Which of 11 crystals that contain aluminium has an effective electron mass of 0.24 mₑ, within 0.03 mₑ? The effective electron mass is calculated with PBEsol in the unnamed code, one candidate at a time. Each candidate's band gap is available from earlier work, summarised here:

| candidate | band gap (eV) |
|---|---|
| LuYAl2O6 (Imm2) | 4.490 |
| AlGaIn2As2P2 (Fmm2) | 0.679 |
| Al5BP6 (Cm) | 1.100 |
| Zn2AlCuTe4 (I-42m) | 1.142 |
| Zn2AlAuTe4 (I-42m) | 0.740 |
| Al3Ga2InP6 (P31m) | 1.453 |
| InAlSb2 (I-42d) | 0.551 |
| LuAl2BiO6 (P4/mmm) | 2.827 |
| BaZrAl2O6 (R32) | 3.094 |
| Al2In3P5 (Imm2) | 1.418 |
| LuYAl2O6 (I-42m) | 3.760 |

Earlier results for crystals that contain aluminium show that those with a larger band gap mostly have a larger effective electron mass, which helps guide the choice. For the first candidate, InAlSb2, the calculated effective electron mass is 0.04 mₑ. Below target. Next is Zn2AlCuTe4, chosen for its larger band gap (1.142 eV), and it gives 0.09 mₑ. A straight line through the last two results puts the target at a band gap of about 2.915 eV. Of the crystals left, LuAl2BiO6 comes nearest, at 2.827 eV, and gives 0.41 mₑ. The result is above the target. Moving to a smaller band gap, we try Al3Ga2InP6 (1.453 eV), which gives 0.30 mₑ. Above target. Next is Al2In3P5, chosen for its smaller band gap (1.418 eV), and it gives 0.12 mₑ. The results so far, together with the search rule, narrow the wanted band gap to between 1.418 eV and 1.453 eV. Unfortunately, no candidate left to try falls there, so the search ends here. The closest value we saw was 0.30 mₑ, for Al3Ga2InP6.